Which pressure brings the mean nearest-neighbour distance of LaRh3 (R-3m) to 2.718 Å? We accept results within 0.003 Å. Each run is done with VASP at the PBEsol level. Runs are only possible at 0, 3, 6, 9 and 12 GPa.

Run 1 is at 0 GPa and gives 2.726 Å.

The last result is too high. The relevant physics is that pressure usually brings the atoms closer together. 6 GPa lies on the side this suggests. Its result is 2.702 Å.

Drawing a straight line through the last two results gives about 2.0 GPa. The next run is at 3 GPa, the nearest option. The result is 2.713 Å.

0 GPa and 3 GPa are neighbours among the available settings. Their results bracket the target of 2.718 Å. Neither result is close enough. The better of the two is 3 GPa, which gives 2.713 Å. On a straight line between them, the target would sit at about 1.8 GPa.